### Matching a set effective electron mass: survey of crystals that contain silicon

This memo sets out a search among 15 crystals that contain silicon for an effective electron mass of 0.40 mₑ within 0.02 mₑ, calculating one candidate at a time with WC in GPAW.

For each candidate, the band gap from previous calculations is tabulated below.

```
candidate            band gap (eV)
SiSe2 (I-42d)                  2.2
HfSiO4 (Cmmm)                  1.7
Al2InSi3C3N3 (P31m)            2.9
CdCu2SiSe4 (I-42m)             0.3
ZnSiP2 (I-42d)                 1.2
ZrSi2O6 (C2)                   5.3
ZrSiO4 (Cmmm)                  1.5
Si5SnC6 (P31m)                 2.3
ZrSi5C6 (P31m)                 1.2
SnSiO4 (I-4)                   3.3
SiO2 (rutile)                  5.2
SiC (zinc blende)              1.3
SiSn6O8 (F-43m)                1.3
BeCdSi2As4 (I-4)               1.0
SnSiO4 (P-4m2)                 1.5
```

The selection draws on earlier results for crystals that contain silicon, in which a larger band gap has mostly been accompanied by a larger effective electron mass.

Starting with BeCdSi2As4, the effective electron mass comes out at 0.24 mₑ. This is below the target, so a crystal with a larger band gap was chosen next: Si5SnC6, whose band gap is 2.3 eV. It gives 0.39 mₑ. This crystal meets the requirement, and no further candidates need checking.